**Which biaxial strain in the (001) plane gives Mg3CdO4 (Pm-3m) the in-plane stress we want?**

At which biaxial strain in the (001) plane does the in-plane stress of Mg3CdO4 (Pm-3m) reach -6.3 GPa, within 0.6 GPa? I answer this with PBEsol calculations in SIESTA. Runs are available at -2, -1, +1 and +2 % and at no other setting.

At +1 %, the first result is 2.6 GPa. The current result is too high. I use the fact that more stretching needs more tensile stress to choose the side, and run -1 %. The result is -3.2 GPa. Drawing a straight line through the last two results, I expect the target near -2.1 %. I run the closest available setting, -2 %, and get -6.7 GPa. That is close enough to -6.3 GPa, and the search ends.